**Searching sheets that contain antimony for a target ionisation energy**

To identify which of 8 sheets that contain antimony has an ionisation energy of 5.08 eV within 0.04 eV, we calculate the candidates one at a time with HSE06@PBE in GPAW. All crystal structures are relaxed beforehand with LDA.

We collect the band gap of the candidates, taken from earlier calculations, in the following table.

| candidate | band gap (eV) |
|---|---|
| SnSb2Te4 | 0.717 |
| Sb2Te2S | 1.024 |
| Sb4Te3S3 | 1.095 |
| BiSb3Te6 | 1.092 |
| BiSb3S6 | 1.231 |
| BiSbSe3 | 0.991 |
| BiSb3Se6 | 1.000 |
| BiSbS3 | 1.195 |

We rely on earlier results for sheets that contain antimony, in which a larger band gap mostly accompanies a higher ionisation energy, to select among the candidates.

1. A first calculation for Sb2Te2S gives 5.02 eV.
2. This is too low, so we turn to a crystal with a larger band gap: BiSb3Te6, with 1.092 eV, gives 5.06 eV.

The result identifies this crystal as the one sought.